Here we search for a density of 9.178 g/cm³, within 0.200 g/cm³, among 14 crystals that contain oxygen. Candidates are calculated one at a time with PBE in the unnamed code.

We already know the mean atomic mass of all candidates. They are listed below.

```
candidate  structure  mean atomic mass (u)
IrO2        P4_2/mnm                    75
HfWO4           C2/m                    71
WMo3O12        Im-3m                    41
MgZn2O3        P-3m1                    34
NaHf2HO5          Cm                    51
Ca2TaTlO6     P4/mmm                    56
CaLaTa2O6      Fm-3m                    64
AuPO2           R-3m                    65
Ba2MoPbO6     P4/mmm                    67
Ce2ZrZnO6      Fm-3m                    53
AlGaWO6      P-42_1m                    42
Si2N2O          Imm2                    20
Ba2ScSbO6      Fm-3m                    54
Hf3TiO8         Pmm2                    59
```

Earlier results tell us something useful here: among crystals that contain oxygen, the density is mostly higher when the mean atomic mass is higher. The choice of candidates follows this trend. The first candidate is NaHf2HO5, and its density comes out as 6.530 g/cm³. Too low. Next is HfWO4, whose mean atomic mass is higher, at 71 u. Its result is 9.154 g/cm³. That is close enough to the target of 9.178 g/cm³, so the search ends with this crystal after two runs.